Looking through films with (11-20) faces for the right electron affinity

To find which of 10 films with (11-20) faces has an electron affinity within 0.060 eV of 4.366 eV, I calculated the candidates in turn with LDA, using Quantum ESPRESSO. I already had the band gap of every candidate from previous calculations, listed below.

| candidate | crystal structure | film | band gap (eV) |
|---|---|---|---|
| GaInN2(11-20) | P3m1 | 10.0 Å | 0.766 |
| Sc2InN3(11-20) | P3m1 | 5.2 Å | 0.971 |
| LiZnSb(11-20) | P6_3mc | 8.7 Å | 0.627 |
| Al2PN(11-20) | P3m1 | 3.4 Å | 2.611 |
| MgZnO2(11-20) | R3m | 4.8 Å | 2.036 |
| SiGe2C(11-20) | R3m | 3.5 Å | 0.654 |
| B3SbAsP(11-20) | P3m1 | 6.8 Å | 0.255 |
| Ge3C(11-20) | P3m1 | 7.2 Å | 0.497 |
| ScInCu2O4(11-20) | P-3m1 | 4.8 Å | 0.493 |
| Mg4Se3S(11-20) | R3m | 6.2 Å | 2.608 |

Among films with (11-20) faces, a larger band gap has mostly gone with a smaller electron affinity in earlier results. I let that steer which candidate to try.

The first candidate was Mg4Se3S(11-20). Its electron affinity is 3.537 eV. Too low. Next I took Sc2InN3(11-20), whose band gap is smaller (0.971 eV), and got 3.369 eV. Sc2InN3(11-20) moved the result away from the target despite its band gap, which shows that band gap isn't the whole story. The search went on from there. As the last result was too low, the search moved to a smaller band gap and took B3SbAsP(11-20) (0.255 eV), giving 5.049 eV. The last two points, on a straight line, suggest a band gap of about 0.546 eV. Among those left, Ge3C(11-20) is nearest with 0.497 eV. It came out at 4.387 eV. So this is the crystal I was looking for, and I stopped after four runs.